**Finding the pressure that gives GaAg2 (P-62m) a target lattice parameter c**

This search asks at which pressure the lattice parameter c of GaAg2 (P-62m) reaches 2.8799 Å, within 0.0020 Å. LDA calculations in CP2K 2026.2 answer it. A run is possible at 0, 1.5, 3 and 6 GPa, and at no setting in between or beyond.

At 6 GPa, the first calculation yields 2.8434 Å. Because the value is too low and pressure usually shortens the lattice parameters, the search chooses 1.5 GPa next. That run returns 2.8788 Å. That matches the target of 2.8799 Å within the tolerance, and the search ends after two runs.